Which biaxial strain in the (100) plane gives Cs2Au2Br3Cl3 (Fmm2) a density of 4.845 g/cm³? A deviation of up to 0.020 g/cm³ is accepted. The density is calculated with PBE in VASP 6.6.1. Runs are possible only at -3.6, -2.4, -1.2 and 0 %.

Start at 0 %. This gives 4.732 g/cm³. So far the result is too low. We know that stretching a crystal usually lowers its density. That points to -2.4 %, which gives 4.898 g/cm³. A straight line through the last two results points to -1.6 %. The nearest setting we can use is -1.2 %. It gives 4.816 g/cm³. No setting meets the target of 4.845 g/cm³. The neighbouring settings -2.4 % and -1.2 % bracket it, but neither result is within the tolerance. The closer one is -1.2 %, with 4.816 g/cm³. A straight line between the two results reaches 4.845 g/cm³ at about -1.6 %.